## Selecting a crystal from crystals that contain tellurium by its effective hole mass

To find the crystal among 14 crystals that contain tellurium whose effective hole mass is 2.4 mₑ, within 0.1 mₑ, the candidates were calculated one by one with GPAW at the PW91 level. These calculations start from crystal structures which had been relaxed with PBEsol beforehand.

From earlier calculations, the minimum direct gap is available for every candidate, as shown in the following table.

| candidate | structure | minimum direct gap (eV) |
|---|---|---|
| Zn3PbTe2Se2 | Cm | 1.283 |
| Cd3PbTe2Se2 | Cm | 1.264 |
| MgTeH2O5 | C2/c | 2.522 |
| Mg3PbTe2Se2 | Cm | 2.125 |
| Zn6Te5Se | C2 | 1.236 |
| LiScTe2 | R-3m | 1.136 |
| ZnCd2Te3 | Imm2 | 0.828 |
| Hg3PbTe2Se2 | Cm | 0.482 |
| SiTe2O6 | P2_1/c | 3.575 |
| PbTe2O6 | P2_1/c | 1.879 |
| LiYTe2 | R-3m | 2.014 |
| Al2CdTe2Se2 | C2 | 1.602 |
| Mg4TeS3 | P3m1 | 1.189 |
| Li4TeO5 | P-1 | 3.075 |

Earlier results for crystals that contain tellurium show that those with a larger minimum direct gap mostly also have a larger effective hole mass, and this trend was used to guide the choice of candidates.

I started with Zn3PbTe2Se2, and its effective hole mass comes out as 0.6 mₑ. Because the last result is too low, Li4TeO5 was taken next, as its minimum direct gap of 3.075 eV is larger, and the calculation gives 2.4 mₑ. This is close enough to the target of 2.4 mₑ, so this crystal is the one that was sought, found after two runs.